The question for TiCl2 (CdI2 type) is at which pressure its density reaches 3.507 g/cm³, within 0.010 g/cm³. We answer it with PBE+D3(BJ) calculations in VASP 6.6.1. Runs exist for 0, 0.5, 1 and 1.5 GPa and for no other settings, so the question has to be answered on this grid.

The search begins at 0.5 GPa, where the value is 3.532 g/cm³.

Our current result is too high. We know from physics that pressure raises the density. This points to 0 GPa as the next setting, and the calculation gives 3.477 g/cm³. The search therefore ends without a setting that reaches the target within the tolerance. The results for 0 GPa and 0.5 GPa, which sit next to each other in the range, bracket the target of 3.507 g/cm³, but both lie outside the tolerance. The best we can report is 0.5 GPa, with 3.532 g/cm³, and a linear interpolation places the target at roughly 0.27 GPa.